This search runs through 12 films that contain niobium to find a work function of 4.800 eV, allowing 0.060 eV. Calculations with PBE in VASP are done for one crystal at a time.

The table lists the mean nearest-neighbour distance of each candidate, taken from earlier calculations.

```
candidate        crystal structure                    film  mean nearest-neighbour distance (Å)
TaNbBi2(010)                  Imm2                   7.8 Å                                 2.83
ZrHfNbN3(010)                 Imm2                   4.5 Å                                 2.21
ZrNbN2(11-20)                P-6m2                   6.1 Å                                 2.10
Nb2CN(11-20)                  P3m1                   5.0 Å                                 2.01
TiNb(0001)                       –  9 Å, Nb at the surface                                 2.91
HfNbC2(010)                   Pmmn                   4.6 Å                                 2.19
NbW2(001)                   I4/mmm                  19.4 Å                                 2.74
Hf2TiNbSi4(100)                  –  7 Å, Nb at the surface                                 2.50
TaNbAsP(010)                    Pc                   4.8 Å                                 2.53
NbW2Mo2(100)                  C2/m                   6.5 Å                                 2.64
TaNbCN(100)                   Imm2                   4.5 Å                                 2.11
Nb2CS(010)                    Imm2                   4.8 Å                                 2.24
```

The choice is guided by earlier results for films that contain niobium. In these, a larger mean nearest-neighbour distance mostly accompanies a larger work function.

The search starts with NbW2Mo2(100), which gives 4.284 eV. The value lies below the target. Next comes TiNb(0001), which has a larger mean nearest-neighbour distance, namely 2.91 Å, and gives 4.806 eV. This is the crystal sought. The search ends after two runs.